Which pressure gives SrCd4S5 (R-3m) the wanted density

Using MACE 0.3.16 with MACE-MPA-0, runs for SrCd4S5 (R-3m) at different values of pressure are made until the density comes within 0.1 g/cm³ of 5.7 g/cm³. Of all possible settings, only 0, 1.5, 3 and 6 GPa can be used in a run.

The search starts at 0 GPa, which gives 5.2 g/cm³. Current result is too low, and pressure raises the density. That points to 3 GPa, which comes out at 5.5 g/cm³.

A straight line through the last two runs reaches the target near 5.0 GPa. The nearest available setting is 6 GPa, which gives 5.7 g/cm³. The result at 6 GPa, 5.7 g/cm³, lies within the tolerance, so the search stops here after three runs.

For reference, here are the runs above in the sequence they were carried out.

```
pressure (GPa),density (g/cm³)
0,5.2
3,5.5
6,5.7
```